The question is at which biaxial strain in its plane the electron affinity of SnSe (single layer) comes to 3.33 eV to within 0.01 eV. It is answered by calculations with HSE06@PBE in GPAW 26.7.0. The structures used here come from an earlier relaxation carried out with PBEsol. The available settings are limited to -2, -1, 0, +1 and +2 %, and each run uses one of these.

The first run is made at 0 % and gives 3.20 eV. The value falls short of the target, and one run does not show which way to go, so -1 % is tried next. It gives 3.13 eV. The last two runs, joined by a straight line, place the target at about +1.9 %. At +2 %, the nearest setting available, the result is 3.33 eV. With this result inside the tolerance, the search is concluded.